The strain along the line at right angles to a shortest lattice vector under uniaxial stress at which the minimum direct gap of Cu2WS4 (single layer) reaches 1.931 eV, within 0.020 eV, was sought by calculations at the PW91+U level with VASP. Only the settings 0, +1, +2 and +4 % can be used for the runs.

Initially, 0 % was used, and 2.068 eV was obtained. A value above the target was obtained in the first run, which used a setting at one end of the range. The search is therefore continued on the one remaining side, with +2 %. The result is 1.989 eV. A linear estimate from the two most recent runs gives about +3.5 %. Since +4 % is the nearest available setting, it was used. The result was 1.895 eV. Between +2 % and +4 %, which are neighbours among the available settings, the target of 1.931 eV is passed, but neither of their results falls within the tolerance. The result closest to the target is that of +4 %, with 1.895 eV. By a straight line between the two results, the target would be reached at about +3.2 %.